At which pressure does the density of Mg2TiO4 (spinel) reach 3.733 g/cm³, within 0.010 g/cm³? We answer this with PBEsol calculations in the unnamed plane-wave code. The search is limited to the settings 0, 2.5, 5, 7.5 and 10 GPa.

At 0 GPa, the first calculation yields 3.623 g/cm³. The value so far is too low. Since pressure raises the density, the search moves to 2.5 GPa, which gives 3.678 g/cm³. A linear estimate from the last two runs puts the target near 5.0 GPa. We run at 5 GPa, the closest available setting, and obtain 3.731 g/cm³. This value falls within the tolerance, and the search concludes.